It was to be found which of 11 crystals of two elements reaches a volume per atom of 29.104 Å³, within 1.000 Å³. For this, the candidates were calculated one at a time with revPBE+D3(BJ), using Quantum ESPRESSO.

Known values of the mean atomic mass for all candidates are listed below.

<table>
<tr><th>candidate</th><th>mean atomic mass (u)</th></tr>
<tr><td>ZnCl2 (P4_2/nmc)</td><td>45.4</td></tr>
<tr><td>BaCd (CsCl type)</td><td>124.9</td></tr>
<tr><td>CdTe (wurtzite)</td><td>120.0</td></tr>
<tr><td>InSb (rock salt)</td><td>118.3</td></tr>
<tr><td>HgTe (zinc blende)</td><td>164.1</td></tr>
<tr><td>BaZn (CsCl type)</td><td>101.4</td></tr>
<tr><td>LiCl (rock salt)</td><td>21.2</td></tr>
<tr><td>ZnSe2 (CdI2 type)</td><td>74.4</td></tr>
<tr><td>AlN (wurtzite)</td><td>20.5</td></tr>
<tr><td>SiO2 (I4_1/amd)</td><td>20.0</td></tr>
<tr><td>CdCl2 (P4_2/nmc)</td><td>61.1</td></tr>
</table>

Among crystals of two elements, earlier results indicate that the volume per atom is mostly larger where the mean atomic mass is higher. This served as a guide in the search. First, ZnSe2 was calculated, with a result of 19.114 Å³. To bring the result up, BaCd was taken next, as its mean atomic mass of 124.9 u is higher. It gave 36.499 Å³. From a straight line through the last two results, a mean atomic mass of about 103.4 u would be needed. BaZn, with 101.4 u, is the closest of those left and gave 32.771 Å³. The search has been stopped without a match. From the results so far and the rule that guided the search, the wanted crystal should have a mean atomic mass between 74.4 u and 101.4 u, but none of the untried candidates falls in that range. The closest result was that of BaZn, with 32.771 Å³.